Crystals that contain oxygen: a search by effective electron mass

Which of these 11 crystals that contain oxygen has an effective electron mass of 0.49 mₑ, within 0.03 mₑ? We calculate the effective electron mass for one candidate at a time, using RPBE in SIESTA 5.4.2. The crystal structures themselves come from an earlier relaxation with r2SCAN, a separate method. From earlier calculations we already know the band gap of each candidate. Here they are:

```
candidate   structure  band gap (eV)
LaTiNO2          Pmma           0.83
TaNbO5         Pmc2_1           2.69
ZnPtO3           Cmcm           1.22
HfTiPb2O6        I4mm           2.29
KCuO           I4/mmm           1.33
MgZn4CdO6          Cm           0.97
LaY5Al2O12         Cm           4.59
In2O3          P3_121           0.41
HfAl2SnO6      P4/mmm           1.60
LaZrNO2          Pmma           1.45
Sr3Sn2O7       I4/mmm           2.19
```

Earlier results tell us something useful about crystals that contain oxygen: when the band gap is larger, the effective electron mass is mostly larger as well. This guides which candidate we pick.

For MgZn4CdO6, the first one we try, the effective electron mass is 0.18 mₑ. We are below the target, which points to a larger band gap. The next candidate is HfTiPb2O6, with a band gap of 2.29 eV, and it gives 0.91 mₑ. The linear estimate from the last two results is a band gap of about 1.53 eV. Among those left, HfAl2SnO6 is nearest at 1.60 eV, and its result is 0.50 mₑ. This crystal matches the target of 0.49 mₑ, so we are done after three runs.